## Which share of Sn replaced by Bi gives SnSe (rock salt) the wanted lattice parameter a

Runs with PBEsol in VASP 6.6.1 determine at which share of Sn replaced by Bi the lattice parameter a of SnSe (rock salt) equals 5.952 Å, within 0.002 Å. The available runs cover 0, 6.25, 12.5 and 25 % and no other settings.

At 6.25 %, the first calculation yields 5.961 Å. To find the direction after a result above the target, we run at 0 % and obtain 5.951 Å. The target of 5.952 Å is met within the tolerance, so no further run is needed.